At what biaxial strain in the (001) plane is the Poisson's ratio of SrS (rock salt) equal to 0.239, within 0.001? We settle this with PBEsol calculations in Quantum ESPRESSO 7.5. Calculations can be done at -1.5, -0.75, 0, +0.75 and +1.5 % and at no other settings.

At 0 %, the first result is 0.233.

The value is too low, and one run alone does not show the direction, so we add a run at +0.75 %. Result: 0.226.

Drawing a straight line through the last two results, we expect the target at about −0.64 %. At −0.75 %, the nearest setting we can use, the result is 0.239.

That meets the target, so we stop after three runs.